The aim is to find, among 11 crystals of space group I-4m2, one whose formation energy equals -2.618 eV/atom within 0.090 eV/atom. Candidates are calculated one at a time with SevenNet-l3i5, using SevenNet. Earlier calculations give the mean nearest-neighbour distance for every candidate, as listed in the following table.

```
candidate  mean nearest-neighbour distance (Å)
Li2YInO4                                  2.22
GaGeSbS4                                  2.52
CeGa3Pt                                   2.66
MnCuSb                                    2.63
LuNbGe2O8                                 1.83
Hg5Te4Se                                  2.84
HfGeO4                                    1.95
BaNiCuAs2                                 2.62
LaTaGe2O8                                 1.86
Cd2PbSe2S                                 2.70
LaTa2CuO7                                 2.04
```

Earlier results for crystals of space group I-4m2 show that those with a larger mean nearest-neighbour distance mostly have a higher formation energy. This guides the choice of candidates. The first candidate is Hg5Te4Se, with a calculated formation energy of -0.176 eV/atom. This is above the target, so a crystal with a smaller mean nearest-neighbour distance is next: LaTa2CuO7, with 2.04 Å. It gives -2.645 eV/atom. With a result matching -2.618 eV/atom, this crystal is the one sought, identified after two runs.